Target for SnSe2 (2H-MoS2 type): a shortest interatomic distance of 2.764 Å, within 0.005 Å. I change the pressure and calculate each setting with PBE+D3(BJ) in the unnamed plane-wave code. Runs are possible at -1, 0, 0.3, 0.7, 1.5, 3, 5, 7.5 and 10 GPa and at no other setting.

I started at 0 GPa and got 2.814 Å. The current value is too high, and pressure usually brings the atoms closer together. That points me to 1.5 GPa, which came out at 2.797 Å. A straight line through the last two runs reaches the target at about 4.41 GPa. The nearest setting available is 5 GPa, which gives 2.764 Å. That matches 2.764 Å within tolerance. Done.

All runs from this entry, in the order I carried them out, are in the table below.

```
pressure (GPa)  shortest distance (Å)
0                               2.814
1.5                             2.797
5                               2.764
```